We look among 14 crystals of 5 elements for one with an effective electron mass of 1.4 mₑ, within 0.1 mₑ. The effective electron mass is calculated with PBEsol in VASP, one candidate after another.

We begin from the band gap of the candidates, taken from earlier calculations and given in the table that follows.

<table>
<tr><th>candidate</th><th>band gap (eV)</th></tr>
<tr><td>BaNaHfNbO6 (F-43m)</td><td>2.44</td></tr>
<tr><td>Sr6Li2SbAsO12 (R-3)</td><td>3.09</td></tr>
<tr><td>Na8Tl2Br2ClF7 (Pm)</td><td>0.73</td></tr>
<tr><td>Ac4AsPH4Br2 (C2/m)</td><td>1.26</td></tr>
<tr><td>Na3Ta2NbB2O12 (Amm2)</td><td>2.41</td></tr>
<tr><td>KLaSiCO6 (Pmn2_1)</td><td>3.74</td></tr>
<tr><td>Li4TaNb2BiO12 (C2)</td><td>1.48</td></tr>
<tr><td>Y2ScAlGa4N8 (P3m1)</td><td>1.84</td></tr>
<tr><td>ZrHfTiSnO8 (C222)</td><td>3.06</td></tr>
<tr><td>AlInCdTe2S2 (C2)</td><td>1.10</td></tr>
<tr><td>K2Li2Ta3NbO12 (R3)</td><td>2.74</td></tr>
<tr><td>CsRbNaYCl6 (F-43m)</td><td>5.06</td></tr>
<tr><td>Ag10P2S8I3Cl (Cm)</td><td>0.99</td></tr>
<tr><td>CaLiNbPbO6 (F-43m)</td><td>2.05</td></tr>
</table>

To guide the choice, we rely on earlier results for crystals of 5 elements: in these, a larger band gap is mostly found together with a larger effective electron mass.

1. The search opens with Ag10P2S8I3Cl, which gives 0.2 mₑ.
2. The result lies below the target, and we therefore turn to a crystal with a larger band gap: KLaSiCO6, whose band gap is 3.74 eV. It gives 0.6 mₑ.
3. We are below the target, so a crystal with a larger band gap comes next. For CsRbNaYCl6, with 5.06 eV, the value is 1.4 mₑ.

This value lies within the tolerance of the target, so this crystal is the one we were looking for.